Aim: to find the shear strain between [001] and [110] at which the minimum direct gap of Si (diamond) reaches 2.75 eV, within 0.03 eV. Method: HSE06 calculations in Quantum ESPRESSO. Before these calculations, all structures were relaxed with r2SCAN. No setting other than 0, +1.5, +3 and +4.5 % can be used in the runs.

First setting: 0 %. Result: 3.32 eV. The first run used an end setting of the range and its result was too high, so only settings on one side remain. The next is +1.5 %, which gives 3.15 eV. Estimate (straight line through the last two runs): about +5.0 %. Next run at +4.5 %, nearest available. Result: 2.74 eV. This meets the target of 2.75 eV within the tolerance, and the search stops here.